Finding the strain along [001] under uniaxial stress that gives AlSb (zinc blende) a target mean nearest-neighbour distance

For AlSb (zinc blende), I want the strain along [001] under uniaxial stress that puts the mean nearest-neighbour distance at 2.692 Å, within 0.001 Å. The runs use SevenNet-0 in SevenNet. The available settings are -3, -1.5, 0, +1.5 and +3 %, and I have no runs between them.

At 0 %, the first result is 2.698 Å. The value so far is too high. Since stretching a crystal usually moves its atoms apart, I moved to -3 %, which gave 2.692 Å. This result is within the tolerance, which ends the search after two runs.